# Searching crystals that contain antimony for a wanted band gap

Which of 12 crystals that contain antimony has a band gap of 0.7 eV, within 0.1 eV? We calculate the band gap for one candidate at a time. Each run uses mBJ in VASP. The crystal structures were relaxed beforehand with PBE+D3(BJ). For all candidates, the mean atomic mass is known in advance. It is listed below.

```
candidate      structure  mean atomic mass (u)
BiSbTeS2             R3m                 104.5
SbAsSeSI2           P2_1                  93.6
InBi2SbTe4Se2         Cm                 132.3
Sb2Se3              Pnma                  96.1
Sb2SeSI2          Pmn2_1                 101.4
BiSbTeSe2            R3m                 123.3
BiSbTeSeS            R3m                 113.9
InBi2SbTe6            Cm                 142.0
Bi2Sb2Te5Se         P2/m                 137.8
Sb2TeSI2          Pmn2_1                 109.5
BiSb3Te4S2            Cm                 114.9
Sb2S3               R-3m                  67.9
```

We know something about crystals that contain antimony from earlier results. When their mean atomic mass rises, their band gap mostly falls. So a candidate with a higher mean atomic mass likely has a smaller band gap.

We begin with Bi2Sb2Te5Se, which gives 0.2 eV.

Too low. We move to a lower mean atomic mass and choose BiSbTeSe2 (123.3 u). The result is 0.7 eV.

This is the crystal we were looking for. The search stops here.